At which biaxial strain in the (010) plane does the mean nearest-neighbour distance of Pt4SiGe3 (Pm) come to 2.490 Å, within 0.001 Å? The search answers this with MACE-MPA-0 calculations in MACE 0.3.16. Calculations are available only at -1, -0.5, 0, +0.5 and +1 %.

At 0 %, the first run gives 2.485 Å.

A result that is too low calls for a change of setting. The change is chosen because stretching a crystal usually moves its atoms apart. +1 % is taken next. It yields 2.490 Å. This meets the target. At +1 % the value is 2.490 Å. The search took two runs.